## Finding the pressure that gives ZrTiS4 (P-3m1) the volume per atom we want

We want the pressure at which the volume per atom of ZrTiS4 (P-3m1) reaches 20.203 Å³, within 0.050 Å³, and we find it with MACE-MPA-0+D3(BJ) calculations in MACE. The runs are limited to 0, 0.5, 1, 1.5 and 2 GPa, and nothing in between.

The first run, at 0.5 GPa, gives 20.345 Å³. Right now we are too high. Here the physics helps: pressure lowers the volume per atom. That points us to 1 GPa, which gives 20.077 Å³. No setting does the job. The neighbours 0.5 GPa and 1 GPa bracket 20.203 Å³, but both miss the tolerance. Of the two, 1 GPa gets nearest, with 20.077 Å³. Interpolating linearly between them, we would hit 20.203 Å³ at about 0.76 GPa.